At which strain along [100] under uniaxial stress does the band gap of AlGa2As3 (I-4m2) come to 0.71 eV, within 0.01 eV? Calculations with PBEsol in GPAW answer this. Calculations can be carried out for 0, +0.75, +1.5 and +2.25 % only, and at no other setting.

At 0 %, the first result is 0.81 eV.

The first run used an end setting of the range and the result was too high. Only settings on one side remain. The next run uses +1.5 %, which gives 0.71 eV. This satisfies the tolerance, so no further runs are needed. Total: two runs.